**Finding a crystal of chosen band gap among crystals of space group Cm that contain sulfur**

This brief searches 14 crystals of space group Cm that contain sulfur for a band gap of 1.081 eV within 0.090 eV. Candidates are calculated one by one with HSE06@PBE in GPAW 26.7.0. All structures were relaxed with r2SCAN before these calculations. Listed below is the mean atomic mass of each candidate, known beforehand.

```
candidate	mean atomic mass (u)
ZnCd5Se5S	87.86
BeCd5SeS5	67.53
Mg3ZnSe2S2	45.04
Mg3ZnCd2Se3S3	58.02
Zn4TeS3	60.66
Mg3HgSe2S2	61.95
ZnCdHgS3	79.09
Mg3CdSe2S2	50.92
Ag2SbPS6	56.08
Cd4Te3S	108.06
Zn4Te3S	84.55
Mg5CdSe4S2	51.16
Al3InS6	38.81
Sn4Se5S3	80.49
```

For crystals of space group Cm that contain sulfur, earlier data link a higher mean atomic mass to a smaller band gap in most cases, and this steers the selection.

Candidate one is Al3InS6: 2.368 eV. Too high, so the search moves to a higher mean atomic mass and takes BeCd5SeS5, with 67.53 u. The result is 2.083 eV. As the value is above the target, ZnCd5Se5S is chosen next for its higher mean atomic mass of 87.86 u. It yields 1.459 eV. The straight line through the two latest results meets the target at a mean atomic mass near 100.18 u. The next candidate, Cd4Te3S (108.06 u), returns 1.049 eV. The result is close enough to the target, and the search among crystals stops here.